So, for GeSnSe4 (P-3m1), we're looking for the strain along [0001] under uniaxial stress where the volume per atom comes out at 24.79 Å³, within 0.05 Å³. Each run is an r2SCAN+D3(BJ) calculation in VASP. Here the choice is fixed in advance: a run is possible at -2.4, -1.2, 0, +1.2 and +2.4 % and at no other setting.

Starting with 0 %, the result is 24.55 Å³. Here is the reasoning. The value is too low, and stretching a crystal usually gives it more volume. Following that, we pick +2.4 % and get 25.05 Å³. Drawing a straight line through these two points, the target falls at roughly +1.2 %. We go to +1.2 %, the closest setting we can use, and get 24.80 Å³. So we are within the tolerance of the target and can stop here.